For Zr3HfO8 (C2/m), I searched for the strain along [010] under uniaxial stress that gives a band gap of 3.590 eV within 0.009 eV, using calculations with PBEsol in Quantum ESPRESSO. The settings available to me were -4.5, -3, -1.5 and 0 %, and no others.

I started at 0 % and got 3.624 eV. The starting setting was already at the limit of the range, and the value was too high, so only one direction was left to search. The run with -3 % gave 3.526 eV. The straight line through the two most recent points meets the target at about -1.0 %, so I chose -1.5 % as the nearest possible setting. This gave 3.587 eV. That is close enough to the target of 3.590 eV, and the search ended after three runs.